The aim is to find, among 13 crystals of three elements, one with an effective electron mass of 0.567 mₑ, to within 0.020 mₑ. Candidates are calculated one after another with PBE+D4, using VASP 6.6.1.

Earlier calculations give the following values of band gap for the candidates.

```
candidate,band gap (eV)
Ga3InSe4 (P3m1),0.6
CaCdBr4 (P2/m),3.0
Zn2BrCl3 (P3m1),3.2
KAgI2 (P-3m1),2.3
LaAlO3 (cubic perovskite),3.5
AlIn2N3 (Cmc2_1),0.7
InAlSb2 (P-4m2),0.5
GaInS2 (R3m),0.9
CsLi2Sb (Heusler),0.7
GaInSe3 (R3m),0.3
Hg3SeS2 (C2),0.9
AgHF2 (R-3m),1.6
NaInO2 (R-3m),2.0
```

Earlier results for crystals of three elements show that those with a larger band gap mostly have a larger effective electron mass. This guides the choice of the next candidate.

1. The search begins with NaInO2, whose effective electron mass is 0.273 mₑ.
2. That is below the target, so the next candidate has a larger band gap: LaAlO3, at 3.5 eV. It gives 0.561 mₑ.

Since this lies within the tolerance, the search ends with this crystal.